# Adjusting the biaxial strain in the (001) plane to bring ZrTi3O8 (P-4m2) to a target in-plane stress

At what biaxial strain in the (001) plane does the in-plane stress of ZrTi3O8 (P-4m2) reach -6.1 GPa, within 0.6 GPa? To be settled by PBE calculations in VASP. Possible settings for the runs: -2.4, -1.2, +1.2 and +2.4 % only.

First run at +2.4 %: 6.1 GPa. As the value is too high and more stretching needs more tensile stress, the search moves to -1.2 %. This gives -3.1 GPa. The last two runs, joined by a straight line, meet the target at roughly -2.4 %. Using -2.4 %, the nearest available, gives -6.1 GPa. Result at -2.4 % is -6.1 GPa, which is within tolerance. Stopping here, three runs in all.